# Biaxial strain in the (001) plane and the volume per atom of Cu5AuSn4Bi2 (Cm)

We search for the biaxial strain in the (001) plane that brings the volume per atom of Cu5AuSn4Bi2 (Cm) to 19.67 Å³ within 0.02 Å³, using PET-OMAD-S in UPET. The setup permits calculations at -2.25, -1.5, -0.75 and 0 % and at no other settings.

We start at -2.25 % and obtain 19.37 Å³.

The current result is too low, and stretching a crystal usually gives it more volume. The search therefore tries -1.5 % next and obtains 19.51 Å³.

The linear estimate from the last two runs puts the target near -0.64 %. We run the closest setting, -0.75 %, and get 19.66 Å³.

That result meets the tolerance, and the search ends after three runs.